# Identifying a crystal with a given volume per atom among crystals of four elements

We sought to identify which of 10 crystals of four elements has a volume per atom of 10.718 Å³, to within 1.000 Å³, by calculating the volume per atom of one candidate at a time with PET-OMAD-S+D3(BJ) in UPET. The following table gives the known mean atomic mass of each candidate.

| candidate | structure | mean atomic mass (u) |
|---|---|---|
| Cs2Pb2Br3Cl3 | Fmmm | 102.63 |
| SrPbAsI | Pmm2 | 124.16 |
| Sr2MgWO6 | I4/m | 47.94 |
| Zn2Cd2Te3Se | C2 | 102.17 |
| ZnBeHgS3 | P3m1 | 61.86 |
| Cs2Pb2Br3Cl3 | Cm | 102.63 |
| InCd2AgSe4 | I-42m | 95.42 |
| Cu2ZnSnSe4 | I-4 | 78.38 |
| SnBiSbSe4 | I-4m2 | 109.33 |
| CaZnC2O6 | R-3 | 22.55 |

In previous work on crystals of four elements, crystals with a higher mean atomic mass were found for the most part to have a larger volume per atom. This observation informed the order in which candidates were examined.

We began with Cu2ZnSnSe4, for which the volume per atom was calculated to be 21.860 Å³. To lower the value, a candidate with a lower mean atomic mass was selected. Sr2MgWO6, with 47.94 u, gave 12.002 Å³. The result lies above the target. The next candidate, CaZnC2O6, has a lower mean atomic mass (22.55 u) and gave 10.462 Å³. As the value lies within the tolerance, this is the crystal sought, found after three runs.